Here are 14 crystals that contain aluminium. We want one whose minimum direct gap comes to 1.333 eV, within 0.200 eV. Candidates are calculated one after another with PBE+D3 in GPAW. A separate method, PBE, was used to relax the structures first. Each candidate comes with a known mean atomic mass:

```
candidate	structure	mean atomic mass (u)
Al2GaInN4	P3m1	36.8
GaAl3As4	Pm	56.3
AlIn3N4	Pm	53.4
Al3BAs4	Pm	48.9
AlGaO3	Cm	28.9
Al5AgSe8	F-43m	62.5
AlB3N4	P3m1	14.4
AlGaS3	C2/m	38.6
AlGa5As6	P3m1	68.8
La2LuAl3O9	Cmmm	45.2
Al4As3PO16	I-4	25.8
AlN	P6_3/mmc	20.5
Ga3AlN4	Pm	36.5
AlH3	R-3c	7.5
```

Earlier results for crystals that contain aluminium show a pattern. Those with a higher mean atomic mass mostly have a smaller minimum direct gap. That helps steer the search.

The first calculation is for GaAl3As4. It yields 1.049 eV. That is too low, so the next candidate should have a lower mean atomic mass. The choice is AlIn3N4, whose mean atomic mass is 53.4 u. It gives 0.293 eV. The guide misleads here. The result for AlIn3N4 moved away from the target, showing that the mean atomic mass is not everything. We keep going. For AlGaS3, chosen for its lower mean atomic mass of 38.6 u after a result that was too low, the calculation gives 1.410 eV. That makes this crystal the answer. It took three runs to find it.